**Matching a given minimum direct gap among sheets that contain tungsten**

Calculations with LDA in VASP 6.6.1 are used to identify, among 10 sheets that contain tungsten, a crystal with a minimum direct gap of 1.260 eV, within 0.030 eV. Candidates are taken one at a time.

The mean nearest-neighbour distance of each candidate, known from earlier calculations, is listed in the following table.

| candidate | form | mean nearest-neighbour distance (Å) |
|---|---|---|
| WMo3Se4S4 | single layer | 2.424 |
| WTeSe | single layer | 2.582 |
| WO2 | single layer | 2.028 |
| WMoTe3Se | single layer | 2.604 |
| WMoSeS3 | 2 layers | 2.403 |
| WMoO6 | single layer | 1.777 |
| W2Se3S | single layer | 2.451 |
| WS2 | turned 180°, S over W | 2.390 |
| WMoO4 | single layer | 2.014 |
| WSe2 | parallel, Se over Se | 2.512 |

The choice was guided by a trend found in earlier results for sheets that contain tungsten: where the mean nearest-neighbour distance is larger, the minimum direct gap is mostly smaller.

The search begins with WMoO4, which gives 1.802 eV. This result is too high, so a crystal with a larger mean nearest-neighbour distance is taken next: WSe2, with 2.512 Å. It gives 1.724 eV. Since the result is too high, WMoTe3Se is chosen next for its larger mean nearest-neighbour distance of 2.604 Å. Its calculated value is 1.205 eV. From the last two results, a linear estimate gives a mean nearest-neighbour distance of roughly 2.594 Å. The nearest remaining candidate, WTeSe, has 2.582 Å and gives 1.534 eV. The search ended without a result. On the evidence of the computed values and the rule that guided the selection, the sought crystal would have a mean nearest-neighbour distance between 2.582 Å and 2.604 Å, but none of the remaining untried candidates falls within that range. The closest value obtained was that of WMoTe3Se, at 1.205 eV.